Here we search for the biaxial strain in the (11-20) plane that gives MgSe (wurtzite) a mean nearest-neighbour distance of 2.5773 Å, within 0.0010 Å. Each run is a calculation with PBEsol in VASP 6.6.1. We can only run the calculations at the following settings: 0, +1.5, +3 and +4.5 %. Values in between are not available.

For a start, we try +4.5 %, which gives 2.5974 Å.

The current result is too high. We can use what we know, namely that stretching a crystal usually moves its atoms apart, to pick +3 % as the next setting. It gives 2.5865 Å.

Following a straight line through the last two runs, the target should be at about +1.7 %. So we try +1.5 %, the nearest available setting, and get 2.5769 Å.

We have hit the target of 2.5773 Å closely enough, so no more runs are needed. In total the search took three runs.